For Al4C3 (R-3m), which strain along [1-100] under uniaxial stress brings the minimum direct gap to 2.11 eV, within 0.01 eV? Each trial is an optB88-vdW calculation in VASP 6.6.1. The available settings are -4.5, -3, -1.5 and 0 %. There are no runs at any other setting.

At 0 %, the result is 2.16 eV.

Too high at an extreme setting means the search can only move one way. The next run uses -3 % and returns 2.05 eV.

A linear estimate from the last two runs gives about -1.4 %. The closest available setting is -1.5 %, and it gives 2.11 eV.

That is within the tolerance, so the search stops here.